Selecting from crystals of three elements a crystal with a wanted volume per atom

Among 11 crystals of three elements, we seek a volume per atom of 14.8 Å³, within 0.7 Å³. Each trial is one PBEsol calculation in VASP.

For each candidate, the mean atomic mass is given:

| candidate | mean atomic mass (u) |
|---|---|
| Fe3CoNi (R3m) | 57 |
| ScBN2 (C2/m) | 21 |
| ScHfB2 (Pmc2_1) | 61 |
| LuCo3Ag2 (P6/mmm) | 95 |
| AlTlBi2 (P4/mmm) | 162 |
| CuBiO2 (Pma2) | 76 |
| Hf3VN4 (R-3m) | 80 |
| Cu2AgGe (Heusler) | 77 |
| Al4Bi3Sb (I4mm) | 107 |
| HfNbO4 (P2_1/m) | 56 |
| Sn4AsP3 (Pm-3m) | 80 |

For crystals of three elements, earlier results show that those with a higher mean atomic mass mostly have a larger volume per atom, so the choice follows mean atomic mass. Calculating Cu2AgGe first yields a volume per atom of 14.0 Å³. This is too low, so a crystal with a higher mean atomic mass comes next: Hf3VN4, with a mean atomic mass of 80 u. It gives 10.6 Å³. The result for Hf3VN4 moved away from the target, against the rule of thumb, so mean atomic mass is not all that counts. The search goes on. To bring the value up, we choose a higher mean atomic mass. Al4Bi3Sb has 107 u and gives 27.5 Å³. The result is above the target, so we move to a lower mean atomic mass and take LuCo3Ag2, at 95 u. Result: 15.2 Å³. This is the crystal sought, found after four runs.